# NbC (rock salt): finding the biaxial strain in the (001) plane that gives a chosen density

The task is to find the biaxial strain in the (001) plane that gives NbC (rock salt) a density of 7.451 g/cm³, to within 0.010 g/cm³. The density is calculated with PET-MAD-S 1.6 in UPET 0.3.1. Only the settings 0, +0.8, +1.6 and +2.4 % can be computed.

The first run, at 0 %, gives 7.641 g/cm³. At this stage the value is too high. Because stretching a crystal usually lowers its density, the search moves to +1.6 %. The result is 7.448 g/cm³. The tolerance is satisfied. The search therefore ends.